# Tuning the volume per atom of CaSi2 (R-3m) by pressure

Using the unnamed code and r2SCAN, a series of runs was performed on CaSi2 (R-3m) to locate the pressure at which its volume per atom equals 21.777 Å³ within 0.060 Å³. Results can be obtained at 0, 1, 2 and 4 GPa, but not at intermediate or further settings.

At 0 GPa, the initial calculation yields 22.409 Å³. The result up to this point is too high. Given that pressure lowers the volume per atom, the setting 1 GPa is taken next, and it gives 22.085 Å³. A linear estimate from the last two results places the target near 2.0 GPa, so the next run is made at 2 GPa, yielding 21.782 Å³. The result is within the tolerance, so no further runs are needed. The search required three runs in total.